**Adjustment of biaxial strain in the (001) plane to reach a set density for Ti2AlCu (P4/mmm)**

For Ti2AlCu (P4/mmm), the biaxial strain in the (001) plane giving a density of 5.190 g/cm³, to within 0.004 g/cm³, was sought through a series of calculations with PBEsol in GPAW. The available settings were limited to -1, -0.5, 0, +0.5 and +1 %, and no runs were made at other values.

The run at −1 % came first and gave 5.269 g/cm³. The value so far was too high. Since stretching a crystal usually lowers its density, the next run used 0 %, which gave 5.229 g/cm³. A straight line through the last two runs reached the target at about +0.97 %. The nearest available setting, +1 %, gave 5.189 g/cm³. This lay within the tolerance, and no further settings were tried.